At what strain along [100] under uniaxial stress does the uniaxial stress of NbW3SeS7 (Pm) reach −4.621 GPa, to within 0.400 GPa? Calculations with PBE+D3(BJ) in GPAW 26.7.0 answer the question. Any answer has to come from a short list, since runs are available at -2, -1, +1 and +2 % and nowhere in between.

The opening run is made at +2 % and returns 4.066 GPa. At this point the value is too high. It is well established that more stretching needs more tensile stress, so −1 % is the sensible next step. It gives −2.188 GPa. If the last two results are joined by a straight line, the target lies at about −2.2 %. The nearest setting available, −2 %, gives −4.492 GPa. The result is within the tolerance, so the search finishes after three runs.